Determination of the thickness of a hydrogen-capped film with (110) faces at which SiC (zinc blende) attains a target band gap

We searched for the thickness of a hydrogen-capped film with (110) faces that brought the band gap of SiC (zinc blende) to 2.63 eV, within 0.05 eV, using HSE06@PBE calculations performed with GPAW. Before the properties were calculated, each structure had been relaxed at the PBEsol level. The grid of settings comprised 6.2, 10.8, 15.4 and 20 Å only.

A first calculation was made at 6.2 Å and gave 3.44 eV.

A value that was too high came from the first run, which used an extreme setting. The remaining settings all lay on one side, so 15.4 Å was taken next, with a result of 2.61 eV. The value was within the tolerance, and the search was complete after two runs.